Among 11 crystals that contain molybdenum, a crystal with a density of 6.834 g/cm³ (tolerance 0.400 g/cm³) is sought. Each candidate is calculated separately with PBEsol in GPAW. Candidates and their known mean atomic mass:

```
candidate              mean atomic mass (u)
W3Mo (R-3m)                          161.87
WMoO5 (I4mm)                          51.40
HfMoN2 (P-3m1)                        75.61
TaMo3 (R-3m)                         117.20
TiMoB4 (Pmmm)                         31.18
HfMoC2 (P4/mmm)                       74.62
WMo (Ama2)                           139.90
Ti3Al2Mo3C4 (P-3m1)                   44.45
TaNbMo2 (P2/m)                       116.44
TiMo2Si6 (C222)                       45.36
CoMoSi (half-Heusler)                 60.99
```

The choice is guided by earlier results for crystals that contain molybdenum: in these, the density is mostly higher where the mean atomic mass is higher.

For TaNbMo2, the first crystal calculated, the density comes out as 11.852 g/cm³.

Since the value exceeds the target, the search moves to a lower mean atomic mass. CoMoSi, at 60.99 u, gives 7.317 g/cm³.

Assuming a linear relation between the last two points gives 55.08 u. The remaining candidate closest to this in mean atomic mass is WMoO5 (51.40 u). Its value is 4.885 g/cm³.

Search terminated without result. From the results so far and the search rule, the sought crystal should have a mean atomic mass between 51.40 u and 60.99 u. None of the untried candidates falls in this interval. Closest value obtained: 7.317 g/cm³, for CoMoSi.